For NaAlSi (P4/nmm), we are looking for the biaxial strain in the (110) plane that gives an in-plane stress of -0.4 GPa within 0.1 GPa. Each run is a PET-OMat-S calculation in UPET. Runs are only possible at -1, -0.5, +0.5 and +1 %.

First up is the run at +1 %, which gives 0.6 GPa. So far the result is too high. Since more stretching needs more tensile stress, we moved to -0.5 % next, and that gave -0.4 GPa. With that inside the tolerance, we can stop. The search used two runs altogether.